Which of the 11 crystals of three elements has a bulk modulus of 70.9 GPa, within 9.0 GPa? We calculate the bulk modulus of one candidate after another with PBE in VASP.

Each candidate has already had its mean nearest-neighbour distance calculated, and these earlier results are summarised below.

| candidate | structure | mean nearest-neighbour distance (Å) |
|---|---|---|
| ScRu3C | Pm-3m | 2.21 |
| ZnCd2Se3 | I-4m2 | 2.59 |
| Ga3AsP2 | I-4m2 | 2.41 |
| Al3PN2 | Cmc2_1 | 1.99 |
| NbAlB4 | Pmmm | 1.96 |
| NaAgS | I4/mmm | 2.50 |
| CsLiS | P6_3/mmc | 2.86 |
| Y2MgTe4 | P-6m2 | 2.88 |
| K2NiF6 | Fm-3m | 2.06 |
| ZnCd3N | Pm-3m | 2.51 |
| MgHfO3 | C2/m | 1.97 |

Within crystals of three elements, those with a larger mean nearest-neighbour distance have in earlier results mostly shown a lower bulk modulus, so the mean nearest-neighbour distance serves as a guide when choosing among the candidates.

We start with NaAgS and obtain a bulk modulus of 22.2 GPa.

Since the result is below the target, we turn to a crystal with a smaller mean nearest-neighbour distance, namely ScRu3C (2.21 Å). It gives 238.7 GPa.

A linear estimate based on the last two results gives a mean nearest-neighbour distance of about 2.43 Å, and Ga3AsP2, with 2.41 Å, is closest among the remaining candidates. Its result is 71.1 GPa.

We have therefore found the crystal in question and can stop here.